## Finding the strain along [100] under uniaxial stress that gives MgZn2O3 (C2/m) a chosen band gap

The question is which strain along [100] under uniaxial stress brings the band gap of MgZn2O3 (C2/m) to 1.80 eV, within 0.01 eV. Runs with LDA in CP2K 2026.2 are used to find it. Runs could be carried out at -0.8, 0, +0.8 and +1.6 % and at no other setting.

The search begins at 0 %, which gives 1.76 eV.

The value falls short of the target. A second setting, -0.8 %, is tried to see how the result responds. It gives 1.80 eV.

The target was 1.80 eV, and this result lies within the tolerance. The search therefore ends.